### Determination of the number of layers at which BN (R3m) attains a prescribed band gap

For BN (R3m), the number of layers is sought at which the band gap amounts to 4.68 eV, with a tolerance of 0.03 eV. Calculations with MS2 in GPAW serve to find it. The crystal structures had been relaxed beforehand with rev-vdW-DF2. The settings open to calculation are restricted to 1, 2, 3 and 5 layers.

At 5 layers, the first run yields 4.34 eV. A value that is too low was obtained in the first run, which used the end point of the range of settings. The remaining settings all lie on one side of it, and 2 layers is taken next. It gives 4.90 eV.

Since the target falls between the values obtained at 2 layers and 5 layers, a run at 3 layers, which lies between these settings, follows. The result is 4.66 eV. The deviation from the target of 4.68 eV is within the tolerance, so the search stops here, after three runs in all.